Task: find the biaxial strain in the (001) plane that gave Ni3RuSiGe3 (Pm) a mean nearest-neighbour distance of 2.337 Å, to within 0.002 Å. The calculations were done with PBEsol in GPAW. Runs could be carried out only at -2.4, -1.2, 0, +1.2 and +2.4 %, so the search was restricted to these settings.

We began at -2.4 % and obtained 2.329 Å.

Given a value that was too low, and given that stretching a crystal usually moves its atoms apart, the search moved to 0 %. The calculation returned 2.344 Å.

From the last two runs, a linear estimate put the target at about -1.1 %. The nearest setting we could use was -1.2 %. It gave 2.337 Å.

This was within the tolerance of the target, and the search ended after three runs.